# Search over biaxial strain in the (0001) plane for a target mean nearest-neighbour distance in NbW2MoS8 (P3m1)

This search aimed to find the biaxial strain in the (0001) plane that brings the mean nearest-neighbour distance of NbW2MoS8 (P3m1) to 2.4002 Å, within 0.0009 Å. All runs used PBE+D3(BJ) in GPAW. The possible settings were -3, -2, -1 and 0 %, and runs were restricted to these.

We started at 0 %, which gave 2.4188 Å. Because stretching a crystal usually moves its atoms apart and the last result was too high, the next setting followed directly: −1 %. Its run gave 2.4123 Å.

From a linear estimate through the last two runs, the target lay at about −2.9 %. We ran the nearest available setting, −3 %, and got 2.4003 Å. The value was within the tolerance, so we stopped after three runs.